## Which pressure gives Ge4Te3Se (C2/m) the wanted lattice parameter b

The aim is to find the pressure at which Ge4Te3Se (C2/m) has a lattice parameter b of 4.00 Å, to within 0.01 Å. Calculations use r2SCAN in VASP 6.6.1. We can run the calculation at 0, 2, 4 and 8 GPa, but not at any other setting.

Starting from 4 GPa, the calculation returns 4.08 Å.

So far the result is too high. It is known that pressure usually shortens the lattice parameters. This points to 8 GPa as the next setting, which yields 4.00 Å. The result is close enough to 4.00 Å, and no further runs are needed.